Using VASP and PBEsol, a series of runs was performed on LiZr2Hf (Pmm2) to locate the pressure at which its Fermi velocity equals 2.633 ×10⁵ m/s within 0.010 ×10⁵ m/s. Only the following settings can be computed: 0, 1.5, 3, 4.5 and 6 GPa.

The value obtained at 0 GPa, the starting point, is 2.462 ×10⁵ m/s. With the first run at the outermost setting and its value too low, only settings on the opposite side are left to consider. The next run, at 3 GPa, gives 2.571 ×10⁵ m/s.

From a linear estimate based on the last two runs, about 4.7 GPa is expected to give the target. The calculation is therefore run at 4.5 GPa and returns 2.628 ×10⁵ m/s. As this lies within the tolerance around the target value, 2.633 ×10⁵ m/s, the search stops here after three runs.